**Finding the biaxial strain in the (001) plane at which SiGe2Sn (Cm) has a given density**

The task is to find the biaxial strain in the (001) plane at which SiGe2Sn (Cm) has a density of 4.72 g/cm³. A deviation of 0.01 g/cm³ is allowed. Each run is a calculation with GFN1-xTB, done in tblite. A calculation is possible at -1, 0, +1 and +2 %, but at no other setting.

Start with -1 %. The calculation returns 4.85 g/cm³. The value so far is too high. We know that stretching a crystal usually lowers its density. So the next setting is +1 %, on the side this points to. It gives 4.76 g/cm³. By a linear estimate, the target is reached at about +1.9 %. We take +2 %, the nearest setting. The run gives 4.71 g/cm³. The target of 4.72 g/cm³ is reached within the tolerance. The search ends after three runs.